Our goal is a volume per atom of 25.08 Å³ for CdS (zinc blende), within 0.02 Å³, and the setting we can change is the strain along [001] under uniaxial stress. We find it by running Stillinger-Weber calculations in LAMMPS. Before we look for an answer, keep in mind that calculations can only be run at a fixed set of settings, namely -2, -1, 0, +1 and +2 %.

Our first calculation is at 0 %, and the result is 24.83 Å³.

The value so far is too low. We know that stretching a crystal usually gives it more volume, so the next setting should lie on the side this points to. We try +1 %, which gives 24.95 Å³.

A linear estimate from the last two runs puts the target at about +2.1 %. The nearest setting we can use is +2 %, which gives 25.08 Å³.

That result lies within the tolerance, and we can stop here. The search took three runs.

Here is a summary of each run in this example, in the same order as they were carried out.

| strain (%) | volume per atom (Å³) |
|---|---|
| 0 | 24.83 |
| 1 | 24.95 |
| 2 | 25.08 |